**Dependence of the electron affinity of SiGe (P-3m1) on thickness of a hydrogen-capped film with (11-20) faces**

The target is an electron affinity of 3.47 eV for SiGe (P-3m1), within 0.02 eV. The corresponding thickness of a hydrogen-capped film with (11-20) faces is located by a sequence of PBE calculations in VASP. Within the present scheme, calculations are possible exclusively at 5.9, 7.9, 9.9 and 11.9 Å.

At 7.9 Å, the first calculation yields 3.34 eV. This is below the target. To establish which way the value changes, a second run is made at 11.9 Å, with the result 3.53 eV.

The results at 7.9 Å and 11.9 Å lie on opposite sides of the target. At 9.9 Å, between these two settings, the value is 3.47 eV. The result is within the tolerance, so the search is complete after three runs.